This section seeks, among 12 crystals that contain ruthenium, a crystal whose density of states near the Fermi level equals 1.0 states/eV per atom to within 0.1 states/eV per atom, with each candidate calculated in turn using TPSS as implemented in VASP 6.6.1. Before these calculations were carried out, the crystal structures had been relaxed with a different method, r2SCAN.

The search can draw on the mean atomic mass, known for every candidate and set out in the table below.

| candidate | mean atomic mass (u) |
|---|---|
| NiCuRu (Imm2) | 74.4 |
| TaRu (R-3m) | 141.0 |
| CoNiRuSi6 (I4mm) | 43.0 |
| Nb2RuN3 (P-3m1) | 54.8 |
| NbRuN (P4/nmm) | 69.3 |
| TaRuN (P4/nmm) | 98.7 |
| PtRu2W (Amm2) | 145.3 |
| ZrRu3Si2Ge2 (Pm) | 74.5 |
| RuMoN (P4/nmm) | 70.3 |
| TaRu6W (P4/mmm) | 121.4 |
| RuBiO3 (R3m) | 71.6 |
| Al4CuRu (P4/mmm) | 45.4 |

Previous results for crystals that contain ruthenium suggest a common trend: where the mean atomic mass is higher, the density of states near the Fermi level is mostly higher as well, and the search draws on this.

1. Starting with RuBiO3, the calculation gives a density of states near the Fermi level of 0.7 states/eV per atom.
2. Since this is too low, a crystal with a higher mean atomic mass is taken next: TaRuN, with a mean atomic mass of 98.7 u, which gives 0.6 states/eV per atom.
3. The result for TaRuN moved away from the target, contrary to the rule of thumb, which shows that the mean atomic mass is not all that counts. The search nevertheless continues. Because the value is below the target, TaRu is tried next, since its mean atomic mass of 141.0 u is higher. It returns 1.1 states/eV per atom.

The search therefore ends with this crystal, which matches the target of 1.0 states/eV per atom after three runs.